Screening crystals of space group C2/m for a specified maximum zone-centre phonon frequency without LO shift

The question in this section is which of 13 crystals of space group C2/m has a maximum zone-centre phonon frequency without LO shift of 701.5 cm⁻¹, to within 30.0 cm⁻¹. The maximum zone-centre phonon frequency without LO shift was calculated one candidate at a time with PBE in SIESTA.

The following table shows the volume per atom of each candidate, which was obtained in earlier calculations.

```json
[
  {"candidate": "In3Ge2", "volume per atom (Å³)": 25.032},
  {"candidate": "In2Sn5", "volume per atom (Å³)": 28.684},
  {"candidate": "Na6LiCuS4", "volume per atom (Å³)": 23.136},
  {"candidate": "Sr2HfSnO6", "volume per atom (Å³)": 13.996},
  {"candidate": "Ti5MoC6", "volume per atom (Å³)": 10.201},
  {"candidate": "InCdS2Br", "volume per atom (Å³)": 25.110},
  {"candidate": "Na6LiAuS4", "volume per atom (Å³)": 23.557},
  {"candidate": "Na6ZnCd2", "volume per atom (Å³)": 28.789},
  {"candidate": "Ni2Cu3", "volume per atom (Å³)": 11.410},
  {"candidate": "Cu6Pt", "volume per atom (Å³)": 12.547},
  {"candidate": "HgSiO3", "volume per atom (Å³)": 11.931},
  {"candidate": "LiAg3Cl4", "volume per atom (Å³)": 21.105},
  {"candidate": "Na4PtRuSb4", "volume per atom (Å³)": 25.978}
]
```

Earlier results for crystals of space group C2/m show that those with a larger volume per atom mostly have a lower maximum zone-centre phonon frequency without LO shift, and this was used to guide the choice of candidates. For the first candidate, InCdS2Br, the maximum zone-centre phonon frequency without LO shift is 270.9 cm⁻¹. The value is below the target, so the next candidate has a smaller volume per atom. This is Cu6Pt (12.547 Å³), which gives 244.6 cm⁻¹. The result for Cu6Pt moved away from the target, against the rule of thumb, so the volume per atom is clearly not all that matters. The search continues below. Since the result is too low, I moved to Ti5MoC6, whose volume per atom is smaller at 10.201 Å³, and this gives 722.4 cm⁻¹. This is close enough to 701.5 cm⁻¹ to meet the tolerance, so this crystal is the one that was wanted.